A value of the thickness of a film with (110) faces is sought for which Pt (fcc) has a mean nearest-neighbour distance of 2.642 Å, within 0.003 Å. The mean nearest-neighbour distance is calculated with PBEsol using VASP. Runs are limited to the following settings: 4.2, 6.9, 9.7 and 12.5 Å.

A first calculation is made at 4.2 Å, with the result 2.633 Å.

At the outermost setting used in the first run, the value came out too low, which leaves only the settings on one side. Of these, 6.9 Å is taken next and gives 2.644 Å. Agreement with the target within the tolerance is reached, and the search is closed, two runs having been made.